To find the pressure that gives SnPbO3 (cubic perovskite) a mean nearest-neighbour distance of 2.2035 Å (within 0.0020 Å), we ran a series of SevenNet-l3i5 calculations in SevenNet 0.13.0. For this question, the choice is limited to 0, 3, 6 and 9 GPa, since those are the only settings at which runs are possible.

Starting at 0 GPa, we obtain 2.2338 Å. At this point the result is too high. It is known that pressure usually brings the atoms closer together. Following that, the next run uses 3 GPa, and the value there is 2.2184 Å. The last two runs suggest, by a straight line, a setting of about 5.9 GPa. At 6 GPa, the closest available, the result is 2.2042 Å. That result is close enough to the target, and the search ends.